The question here is which of 11 crystals that contain lead has a minimum direct gap of 3.633 eV, to within 0.100 eV. We calculate the minimum direct gap for one candidate at a time with HSE06 in VASP 6.6.1. Before these calculations, all structures had been relaxed using rev-vdW-DF2. For every candidate, the mean atomic mass is known in advance and is listed below.

| candidate | mean atomic mass (u) |
|---|---|
| SnPbTeS (Amm2) | 121.4 |
| Pb2Bi2Se5 (P-3m1) | 136.4 |
| SiPbP2 (R3m) | 74.3 |
| Pb8Se7S (Pmmm) | 140.2 |
| SnPbO3 (P4mm) | 74.8 |
| Pb2TeSe (P4/mmm) | 155.2 |
| PbTiO3 (P4mm) | 60.6 |
| PbBi2Te4 (R-3m) | 162.2 |
| SnPbTeS (R3m) | 121.4 |
| GePbPBr (Pmn2_1) | 97.7 |
| PbBi2Se4 (R-3m) | 134.4 |

Earlier results for crystals that contain lead show that those with a higher mean atomic mass mostly have a smaller minimum direct gap, which guides the choice.

Starting with SnPbTeS (R3m), the result is 1.771 eV.

This is below the target, so we move to a crystal with a lower mean atomic mass, namely PbTiO3 (60.6 u), which gives 3.576 eV.

That makes this the crystal we were after, and the search is complete.